There are 9 candidates, all crystals of space group C2/m. The goal is a refractive index of 2.475, with a tolerance of 0.010. Calculations use PBEsol in the unnamed code, one crystal at a time. Earlier calculations supply the band gap for each candidate. The table below gives them.

| candidate | band gap (eV) |
|---|---|
| LaYO3 | 3.899 |
| CaMgSe2 | 2.067 |
| ScZn2Al2InO8 | 2.718 |
| CaMg2Hg3O6 | 2.092 |
| MgZn4O5 | 1.372 |
| MgV2O6 | 2.535 |
| ThZr2O6 | 4.390 |
| Al2GaAg3O6 | 1.256 |
| KTlO | 1.089 |

Earlier results cover crystals of space group C2/m. In these, the refractive index is mostly lower where the band gap is larger. The search uses this as a guide.

ScZn2Al2InO8 is calculated first. It gives 2.023. The result is too low. Next is Al2GaAg3O6, with a smaller band gap (1.256 eV). It gives 2.473. This crystal meets the target of 2.475. The search stops.